This section determines the share of Ba replaced by Pb at which the mean nearest-neighbour distance of BaTiO3 (R3m) reaches 2.0593 Å, within 0.0030 Å, using PBE calculations in VASP 6.6.1. Calculations are available only at the settings 0, 33.3, 66.7 and 100 %.

The search begins at 66.7 %, where the result is 2.0216 Å. To learn which way to move from a value below the target, a second calculation is carried out at 100 %. It gives 1.9965 Å. Reversing the direction of the last step, the next run at 0 % gives 2.0578 Å. The result therefore matches the target of 2.0593 Å within the tolerance, and no further runs are needed.

The runs described above are listed below in the order in which they were performed.

| share replaced (%) | mean nearest-neighbour distance (Å) |
|---|---|
| 66.7 | 2.0216 |
| 100 | 1.9965 |
| 0 | 2.0578 |